### Exercise: the lattice parameter c of Nb4AsP3 (Cm) as a function of the share of Nb replaced by Ta

For Nb4AsP3 (Cm), we look for the share of Nb replaced by Ta at which the lattice parameter c comes to 6.7630 Å, allowing a deviation of 0.0010 Å. Each run uses r2SCAN in VASP. Calculations are available only at the following settings: 0, 25, 50, 75 and 100 %.

The first run, at 75 %, gives 6.7370 Å.

Because the result is too low and one run gives no direction, we add a run at 25 %, which yields 6.7512 Å.

The last step helped but did not go far enough. At 0 % the result is 6.7634 Å.

Here the result meets the target within the tolerance, and the search is complete after three runs.

By interpolation, the setting for exactly 6.7630 Å is about 0.8 %.